Searching for a wanted density across crystals that contain silver

Which of these 10 crystals that contain silver has a density of 10.7 g/cm³, to within 0.3 g/cm³? To find out, we calculate the density for one candidate at a time, using HSE12s in the unnamed plane-wave code.

For each candidate, the mean atomic mass is already available. The table below lists it.

<table>
<tr><th>candidate</th><th>mean atomic mass (u)</th></tr>
<tr><td>Ag5Sn (R32)</td><td>110</td></tr>
<tr><td>NiAgSn (I4/mmm)</td><td>95</td></tr>
<tr><td>YScAg2S4 (Cmm2)</td><td>60</td></tr>
<tr><td>YAgS2 (P-42_1m)</td><td>65</td></tr>
<tr><td>Ag2Au6Sn (Imm2)</td><td>168</td></tr>
<tr><td>ScAgS2 (P-42_1m)</td><td>54</td></tr>
<tr><td>Al2NiAg (Heusler)</td><td>55</td></tr>
<tr><td>NiAgO2 (R-3m)</td><td>50</td></tr>
<tr><td>Al3NiAg2 (P4/mmm)</td><td>59</td></tr>
<tr><td>Ag4Au4Sn (Imm2)</td><td>149</td></tr>
</table>

Earlier results for crystals that contain silver show that those with a higher mean atomic mass mostly have a higher density as well. We can use this to guide our choice among the candidates. Our first choice is YScAg2S4, and the calculation gives 4.8 g/cm³. Too low. So the next pick has a higher mean atomic mass. Ag5Sn, with 110 u, gives 9.7 g/cm³. Since the value is too low, a crystal with a higher mean atomic mass is chosen next. This is Ag4Au4Sn, with 149 u, and it gives 13.5 g/cm³. The search has now run its course without finding the crystal it was looking for. Based on the results and the rule we followed, the mean atomic mass of that crystal should lie between 110 u and 149 u. The remaining candidates all lie outside this range. For reference, the closest result was that of Ag5Sn, at 9.7 g/cm³.